# Screening of films that contain gallium for a specified ionisation energy

We sought to identify which of 15 films that contain gallium has an ionisation energy of 4.667 eV, to within 0.060 eV, by calculating the ionisation energy of one candidate at a time with SCAN in VASP 6.6.1. All calculations were carried out on structures relaxed beforehand with PBE. The table below gives the band gap of every candidate as known from previous calculations.

```
candidate           crystal structure                     film  band gap (eV)
Al2Ga3Sb2As3(100)               I-4m2                    8.4 Å          0.865
YSc3Ga2In3N9(010)                   –   7 Å, Ga at the surface          0.619
GaIn4As5(100)                    Imm2                    6.5 Å          0.700
CsGaS2(001)                      C2/c                   13.8 Å          3.005
AlGaPN(11-20)                    P3m1                    7.0 Å          1.810
AlGa2As2P(010)                   Imm2                    6.0 Å          0.502
AlGa3O6(100)                        –  12 Å, Al at the surface          2.887
AlGa2AsPN(010)                      –   7 Å, As at the surface          2.042
AlGaInAs3(11-20)                 P3m1                   10.4 Å          1.113
Al4GaP5(11-20)                    R3m                    7.8 Å          1.684
GaInN2(11-20)                       –   7 Å, Ga at the surface          1.016
Al2Ga3As3P2(11-20)                R3m                    8.0 Å          1.375
GaInSbAs(11-20)                  P3m1                    8.7 Å          1.100
MgAlGaO4(11-20)                   R3m                    6.3 Å          2.950
GaSb(110)                           –  11 Å, Sb at the surface          0.459
```

Among films that contain gallium, earlier results show that a larger band gap generally goes with a higher ionisation energy. This trend guided the choice of candidates.

The initial candidate was CsGaS2(001), whose ionisation energy came out at 5.475 eV. To lower the value, a candidate with a smaller band gap was selected. AlGaPN(11-20), with 1.810 eV, gave 5.470 eV. The result lies above the target. The next candidate, GaIn4As5(100), has a smaller band gap (0.700 eV) and gave 5.123 eV. Since the value was too high, GaSb(110) was calculated next, its band gap of 0.459 eV being smaller. The result was 4.632 eV. This crystal thus satisfies the target of 4.667 eV and concludes the search.